# Searching among germanium-doped crystals for a chosen maximum gap near the Fermi level

Among 10 germanium-doped crystals, we look for one whose maximum gap near the Fermi level is 0.382 eV, to within 0.060 eV. Each candidate is calculated separately with PBE, using Quantum ESPRESSO.

The table below summarizes the distance to the site's neighbours of each candidate, taken from earlier calculations.

| candidate | crystal structure | defect | mean distance to neighbours (Å) |
|---|---|---|---|
| ScAlN2 | C2/m | Ge-doped, cell of 24 atoms | 2.1651 |
| RuSi | P2_13 | Ge-doped, cell of 32 atoms | 2.7558 |
| AlBAs2 | R3m | Ge-doped, cell of 28 atoms | 2.5723 |
| AlB2SbP2 | P3m1 | Ge-doped, cell of 24 atoms | 2.1134 |
| Si3N4 | P31c | Ge-doped, cell of 28 atoms | 1.8373 |
| YScInN3 | Imm2 | Ge-doped, cell of 30 atoms | 2.3813 |
| GaIn3Se2S2 | Pm | Ge-doped, cell of 32 atoms | 2.6138 |
| BaCd2P2 | P-3m1 | Ge-doped, cell of 30 atoms | 2.7390 |
| AlGa5N6 | R3 | Ge-doped, cell of 24 atoms | 1.9389 |
| GaIn2P3 | P3m1 | Ge-doped, cell of 24 atoms | 2.4300 |

Earlier results for germanium-doped crystals show that those with a larger distance to the site's neighbours mostly have a smaller maximum gap near the Fermi level. We use this to guide the choice of candidates. For Ge-doped AlGa5N6, the first crystal we calculate, the maximum gap near the Fermi level is 1.776 eV. Since the value is too high, the next candidate should have a larger distance to the site's neighbours. We take Ge-doped YScInN3, with 2.3813 Å, which gives 0.783 eV. From a linear estimate based on the last two runs, the target should lie at a distance to the site's neighbours near 2.5600 Å. The closest candidate left is Ge-doped AlBAs2, with 2.5723 Å. Its result is 0.205 eV. A linear estimate gives a distance to the site's neighbours of about 2.5138 Å. Among the remaining candidates, Ge-doped GaIn2P3 comes closest at 2.4300 Å. It gives 0.349 eV. The result lies within the tolerance, which makes this the crystal sought. No further candidates need to be checked.